Question: which biaxial strain in the (0001) plane gives BeGeS3 (R3m) a density of 3.222 g/cm³, to within 0.007 g/cm³? Runs with UPET at the PET-MAD-S 1.6+D3(BJ) level settle it. We can run at -2.4, -1.6, -0.8 and 0 % and at no other setting.

Starting at 0 %, we obtain 3.084 g/cm³. Because stretching a crystal usually lowers its density, a result that is too low points to -0.8 %. That run gives 3.129 g/cm³. A linear estimate from the last two runs puts the target at about -2.45 %, so we run the closest setting, -2.4 %, and get 3.224 g/cm³. That matches 3.222 g/cm³ within tolerance, so the search stops here, after three runs.